### Matching a chosen effective hole mass among crystals of three elements: a worked exercise

We are given 10 crystals of three elements. We look for one whose effective hole mass equals 1.0 mₑ to within 0.1 mₑ. Each candidate is calculated separately with PBEsol+D3 in GPAW. The crystal structures were relaxed beforehand with PBE.

Earlier calculations provide one number per candidate, the band gap. The table shows them.

<table>
<tr><th>candidate</th><th>structure</th><th>band gap (eV)</th></tr>
<tr><td>Zn2CdTe3</td><td>P3m1</td><td>0.63</td></tr>
<tr><td>LiBeSb</td><td>P6_3/mmc</td><td>1.28</td></tr>
<tr><td>B4Sb3P</td><td>Amm2</td><td>0.50</td></tr>
<tr><td>AlIn2P3</td><td>I-4m2</td><td>1.06</td></tr>
<tr><td>AlIn2N3</td><td>I-4m2</td><td>0.36</td></tr>
<tr><td>Al2TeO6</td><td>Cmmm</td><td>0.43</td></tr>
<tr><td>NaSbO2</td><td>C2/c</td><td>1.41</td></tr>
<tr><td>Si3Ge3N8</td><td>Imm2</td><td>2.00</td></tr>
<tr><td>Zn4TeSe3</td><td>P-43m</td><td>0.88</td></tr>
<tr><td>CaMgC4</td><td>Cm</td><td>1.98</td></tr>
</table>

For crystals of three elements, earlier results link the band gap to the effective hole mass. A larger band gap mostly comes with a larger effective hole mass. The search follows this trend. We start with Zn2CdTe3. The calculation gives 0.2 mₑ. The last result lies below the target. We pick Zn4TeSe3, since its band gap of 0.88 eV is larger. Its result is 0.2 mₑ. We are below the target. We therefore move to a larger band gap. The candidate LiBeSb has 1.28 eV and gives 0.3 mₑ. Too low. Next comes NaSbO2, with a larger band gap of 1.41 eV. It yields 1.0 mₑ. This is within the tolerance. So this crystal is the one we were looking for.